Using PET-OMAD-S in UPET, we search for the biaxial strain in the (001) plane that gives Pb2SeS (P4/mmm) a volume per atom of 26.02 Å³, within 0.05 Å³. Only the settings -2.25, -1.5, -0.75 and 0 % were available for the calculations.

Our first run is at 0 %, and it comes out at 27.11 Å³.
The value so far is too high. Since stretching a crystal usually gives it more volume, the next setting should lie on the side that corrects this, so we try -0.75 %, which gives 26.74 Å³.
The straight line through the last two points meets the target at roughly -2.21 %. At -2.25 %, the closest available setting, the result is 26.01 Å³.
That is close enough to the target of 26.02 Å³, and the search stops after three runs.